Locating the biaxial strain in the (001) plane that yields a desired band gap for LiI (rock salt)

This section locates the biaxial strain in the (001) plane at which the calculated band gap of LiI (rock salt) equals 6.954 eV, within 0.010 eV. All runs use GLLB-SC in GPAW 26.7.0. The structures used here were obtained from an earlier relaxation with PBEsol. The accessible settings are restricted to -3, -2, -1 and 0 %.

We start at 0 % and obtain 7.128 eV. The first run used a setting at one end of the available range and gave a value above the target, so only settings on one side remain. The next run, at −1 %, gives 7.035 eV.

A straight line through the last two runs reaches the target at about −1.9 %. The nearest available setting, −2 %, gives 6.949 eV. The search is complete after three runs, since this value matches the target within the tolerance.